Which of 11 crystals that contain tantalum had a density of states near the Fermi level of 1.206 states/eV per atom, within 0.040 states/eV per atom? To find out, we calculated the density of states near the Fermi level of one candidate at a time, using LDA (VWN) in FLEUR. As a first step, done beforehand, the crystal structures had been relaxed with r2SCAN. We already had the mean atomic mass of all candidates, as shown in the table below.

| candidate | mean atomic mass (u) |
|---|---|
| Hf2Ta3 (C2/m) | 179.97 |
| ZrHfTa2Si2 (Fmm2) | 114.63 |
| TaVN2 (Pmm2) | 64.98 |
| TaNbAsP (Imm2) | 94.94 |
| ZrTa3C4 (Pmmm) | 85.26 |
| Ta3MoO6 (R3) | 73.48 |
| ZrTaCN (R3m) | 74.55 |
| Ta3Al2C5 (C2/m) | 65.69 |
| TiTaCu2 (P-6m2) | 88.98 |
| Hf5Ta (P-62m) | 178.90 |
| TaRu3 (Cu3Au type) | 121.04 |

Our choice was guided by earlier results for crystals that contain tantalum. In those, a higher mean atomic mass had mostly come with a higher density of states near the Fermi level.

1. The first candidate was ZrTa3C4, and its density of states near the Fermi level came out as 0.326 states/eV per atom.
2. Since the value was too low, the next candidate needed a higher mean atomic mass. We took Hf5Ta (178.90 u), which gave 1.223 states/eV per atom.

This was the crystal we had been looking for, so the search stopped here.